LiPN2 (I-42d): determination of the pressure that yields a specified mean nearest-neighbour distance

The aim is to find the pressure at which the mean nearest-neighbour distance of LiPN2 (I-42d) reaches 1.7302 Å, within 0.0030 Å. This is determined by calculations with PET-OMat-S in UPET. Of all conceivable settings, runs are possible only at 0, 5, 10, 15 and 20 GPa.

At 20 GPa, the first calculation yielded 1.7064 Å. It is known that pressure usually brings the atoms closer together. Because the current value is too low, 10 GPa was chosen next, and it yielded 1.7310 Å.

The required value of 1.7302 Å is reproduced within the tolerance. No further settings were tried. If exactly 1.7302 Å is required, interpolation between the runs gives a setting of about 10.33 GPa.